**Which of the crystals of space group I-42d meets a target band gap**

One at a time, 9 crystals of space group I-42d are calculated with HSE06 in VASP 6.6.1 until one reaches a band gap of 1.8 eV, within 0.1 eV. The geometries used here were relaxed with r2SCAN in an earlier step. The table lists the known mean atomic mass of each candidate.

| candidate | mean atomic mass (u) |
|---|---|
| InAuS2 | 93.98 |
| GaCuS2 | 49.35 |
| AlCuTe2 | 86.43 |
| ZrSe2 | 83.06 |
| GaCuTe2 | 97.12 |
| ZnSiAs2 | 60.83 |
| Ga2SnTe | 96.44 |
| GaCuSe2 | 72.80 |
| CdSiAs2 | 72.58 |

Earlier results for crystals of space group I-42d show that a higher mean atomic mass mostly goes with a smaller band gap. This guides the choice. For InAuS2, the first candidate, the band gap comes out as 0.3 eV. The value falls short of the target, which points to a lower mean atomic mass. GaCuS2, with 49.35 u, gives 2.2 eV. Linear estimate: a mean atomic mass of about 58.75 u. Nearest remaining candidate: ZnSiAs2, at 60.83 u, giving 1.8 eV. This crystal fits the target, and no further candidates are needed.